Question: which of these 9 crystals of space group P4/nmm reaches an effective electron mass of 0.59 mₑ, within 0.01 mₑ? I answer it by calculating candidates one by one with GLLB-SC in GPAW. The geometries come from a prior relaxation with r2SCAN.

Earlier calculations give the band gap of each candidate, as listed below.

```
candidate  band gap (eV)
BaHI                 5.1
CaHgF4               4.6
GeClF                4.3
SrClF               10.1
BaClF                9.5
CaCdPF               2.5
ZrSO                 1.8
BaIF                 6.8
PbClF                5.9
```

I choose using a trend from earlier results for crystals of space group P4/nmm: where the band gap is larger, the effective electron mass is mostly larger as well.

1. For BaClF, my first candidate, I obtain 0.57 mₑ.
2. To bring the value up I need a larger band gap, so I calculate SrClF (10.1 eV) and find 0.58 mₑ.

With this I have found the crystal for the target of 0.59 mₑ after two runs.